The question addressed here is what biaxial strain in the (001) plane gives KF (rock salt) a minimum direct gap of 6.36 eV, to within 0.01 eV. Each step is a calculation with PBEsol+D3(BJ), carried out in SIESTA. The available settings are limited to -1, 0, +1 and +2 %.

The search begins at +1 %, which yields 6.26 eV. As the result falls short of the target and one run cannot indicate the way to go, a further calculation is done at -1 %, with a result of 6.44 eV. From a linear estimate the target should lie at roughly -0.1 %. The run is made at 0 %, the closest available setting, and returns 6.36 eV. This is within the tolerance of the target, so the search ends here.

All of the runs described above are given in the following table, in the order in which they were made.

| strain (%) | minimum direct gap (eV) |
|---|---|
| 1 | 6.26 |
| -1 | 6.44 |
| 0 | 6.36 |